I looked for a crystal with a maximum zone-centre phonon frequency without LO shift of 403.65 cm⁻¹, within 20.00 cm⁻¹, among 10 crystals of space group Fmm2, working through them one at a time with PBEsol in VASP 6.6.1.

Each candidate's volume per atom was already available from earlier calculations, and the table below lists them.

| candidate | volume per atom (Å³) |
|---|---|
| ZrSi3O8 | 20.6 |
| Sn2Se3S | 24.0 |
| Si3C | 15.3 |
| Sc2Ag2TeSe3 | 28.0 |
| Si3Sn | 24.5 |
| Cs2Pb2Br5Cl | 38.3 |
| Ru | 13.5 |
| Al2Ga2Sb3As | 27.3 |
| Mg2Cd2Te3Se | 32.0 |
| Si3Ge | 21.8 |

Among crystals of space group Fmm2, a larger volume per atom has mostly gone with a lower maximum zone-centre phonon frequency without LO shift in earlier results, which helped decide which candidate to try. For Cs2Pb2Br5Cl, the first one I calculated, the result was 185.51 cm⁻¹. Being too low, the result pointed to a crystal with a smaller volume per atom. That was Mg2Cd2Te3Se, at 32.0 Å³, with a result of 271.14 cm⁻¹. A linear estimate from the last two results gives a volume per atom of roughly 22.3 Å³, so I took Si3Ge, the nearest of those left at 21.8 Å³, and got 499.58 cm⁻¹. The last two results, joined by a straight line, point to a volume per atom of about 26.1 Å³. Among the remaining crystals Al2Ga2Sb3As is closest, with 27.3 Å³, and it gave 338.40 cm⁻¹. From a straight line through the last two results I estimated a volume per atom of about 25.1 Å³, and Si3Sn, at 24.5 Å³, was the closest one still untried. Its result was 476.27 cm⁻¹. We have now finished five runs without finding a suitable crystal. Taken together, the search rule and the results suggest a volume per atom somewhere between 24.5 Å³ and 27.3 Å³, with 403.65 cm⁻¹ as the value we were after, but there is no candidate left to try in that range. For reference, the closest value came from Al2Ga2Sb3As, which gave 338.40 cm⁻¹.